Biaxial strain in the (010) plane as a means of setting the density of Sc3CoB2C2 (Imm2)

Calculations with PET-OMat-S in UPET 0.3.1 are used to locate the biaxial strain in the (010) plane at which the density of Sc3CoB2C2 (Imm2) reaches 4.156 g/cm³ to within 0.005 g/cm³. Runs are limited to -1, -0.5, 0, +0.5 and +1 %, and no intermediate settings are available.

At −0.5 %, the starting point, the result is 4.182 g/cm³.

Physically, stretching a crystal usually lowers its density. As the value so far is too high, the next run was made with +0.5 %, which yields 4.133 g/cm³.

Drawing a straight line through the two most recent points gives about +0.03 % for the target. The closest setting we can use is 0 %, and it yields 4.159 g/cm³.

The deviation from the target is now within the tolerance. In all, three runs were made.